Question: at what share of Se replaced by S is the band gap of Rb2Se (antifluorite) equal to 1.81 eV, within 0.01 eV? Method: PBE calculations with Quantum ESPRESSO. The choice is limited to 0, 25, 50, 75 and 100 %, the only settings at which runs can be made.

The search begins at 50 %, which gives 1.84 eV. Too high. To learn which way to move, we run a second time at 100 % and get 1.96 eV. That step went the wrong way, so we try 0 %, on the other side. It gives 1.79 eV. Between 0 % and 50 % the result crosses the target. At 25 %, inside that range, it is 1.81 eV. That is close enough to 1.81 eV, so we stop.

For reference, the table gives every run in the order in which it was done.

| share replaced (%) | band gap (eV) |
|---|---|
| 50 | 1.84 |
| 100 | 1.96 |
| 0 | 1.79 |
| 25 | 1.81 |